To find the biaxial strain in the (10-10) plane that gives ZnCdTeSe (P3m1) a volume per atom of 28.825 Å³ (within 0.100 Å³), I ran a series of Stillinger-Weber calculations in LAMMPS 22 Jul 2025. The set of settings is fixed at -1.5, 0, +1.5 and +3 %, and runs outside that set are not possible.

The first run, at 0 %, gives 28.072 Å³. Here it helps to recall that stretching a crystal usually gives it more volume. The value is currently too low, so the next run uses +1.5 % and gives 28.568 Å³. The change was in the right direction, only too small. Continuing to +3 % gives 29.058 Å³. The neighbouring settings +1.5 % and +3 % give results on either side of 28.825 Å³, but both miss the tolerance, and there is nothing in between to try. The better of the two is +3 %, with 29.058 Å³. Linear interpolation between them suggests the target would be reached at about +2.3 %.